The aim is to find the biaxial strain in the (0001) plane at which GaInCu2O4 (P-3m1) has a band gap of 0.315 eV, within 0.006 eV. The runs were made with PBE in GPAW. Calculations can be run only at the settings -2.4, -1.2, 0, +1.2 and +2.4 %, so the answer has to be taken from among these values.

The first run, at +1.2 %, gives 0.234 eV. The value is below the target, and a single run does not show which way to go. A second run at −1.2 % gives 0.298 eV.

Drawing a straight line through the two latest points puts the target at roughly −1.8 %. At −2.4 %, the nearest available setting, the result is 0.316 eV. This is within the tolerance of the target, so the search ends after three runs.

For reference, all of these runs are collected in the following table in the order they were carried out.

| strain (%) | band gap (eV) |
|---|---|
| 1.2 | 0.234 |
| −1.2 | 0.298 |
| −2.4 | 0.316 |